So, for Si (diamond): which thickness of a hydrogen-capped film with (001) faces brings its band gap to 1.712 eV, to within 0.060 eV? We'll work it out with PBE, using Quantum ESPRESSO. The runs are limited to 4.1, 6.8, 9.5 and 12.2 Å, with nothing in between.

The first run, at 12.2 Å, gives 1.119 eV. Too low on the first try, and that was at the end of the range, so there is nothing further in that direction. We go to 6.8 Å, which comes out at 1.693 eV. We can stop here. At 6.8 Å the value is 1.693 eV, which meets the target of 1.712 eV, after two runs.